# ZrCo2SnH6 (Amm2): adjusting biaxial strain in the (001) plane to reach a required mean nearest-neighbour distance

The task is to find the biaxial strain in the (001) plane at which ZrCo2SnH6 (Amm2) has a mean nearest-neighbour distance of 1.727 Å, to within 0.001 Å. Calculations with PBEsol, run in VASP 6.6.1, are used for this. Only the settings -1.6, -0.8, 0, +0.8 and +1.6 % can be computed.

At -1.6 %, the starting point, the result is 1.711 Å.

Result so far: too low. Physical basis for the next step: stretching a crystal usually moves its atoms apart. Next setting: 0 %, giving 1.719 Å.

A straight line through the last two runs reaches the target at about +1.60 %. The nearest available setting is +1.6 %, which gives 1.727 Å.

The result lies within the tolerance of the target value, and the search stops after three runs.